Search among crystals that contain tungsten for a given basal-plane phonon-limited resistivity at 300 K

Candidates are 16 crystals that contain tungsten. Want basal-plane phonon-limited resistivity at 300 K at 20.0 μΩ cm, within 0.7 μΩ cm. PBEsol in the unnamed code, one at a time.

Earlier calculations give the Drude plasma energy of each candidate. They are listed below.

```
candidate  structure  Drude plasma energy (eV)
TaWMo           I4mm                      7.01
Ru2WMo        P4/mmm                      8.71
AlRh2W        P4/mmm                      5.27
W2Mo3         I4/mmm                      8.04
W2MoC3         P-6m2                      3.64
TaW2N3         P-62m                      6.38
NbW2           P-3m1                      7.79
W2SiGe         P-6m2                      3.73
TaW2Mo3       P4/mmm                      7.29
Ta3W          P4/mmm                      8.14
Ti2AlW        P4/mmm                      4.21
TiCuW         P4/nmm                      4.53
TiWN          I4_1md                      3.58
W3Mo          P4/mmm                      7.70
NbW2CN2        P-6m2                      4.61
Ta2RuW        P4/mmm                      4.26
```

Among crystals that contain tungsten, earlier results link a higher Drude plasma energy to a lower basal-plane phonon-limited resistivity at 300 K in most cases. The choice follows this.

W3Mo first. Result: 5.4 μΩ cm. Under target, so lower Drude plasma energy next. Candidate TiCuW, Drude plasma energy 4.53 eV. Result: 11.1 μΩ cm. This is below the target, so a crystal with a lower Drude plasma energy is next: TiWN, with 3.58 eV. It gives 35.5 μΩ cm. From the last two results, a straight line points to a Drude plasma energy of about 4.18 eV. Ran Ti2AlW (4.21 eV): 20.0 μΩ cm. The crystal we looked for is found. The search ends.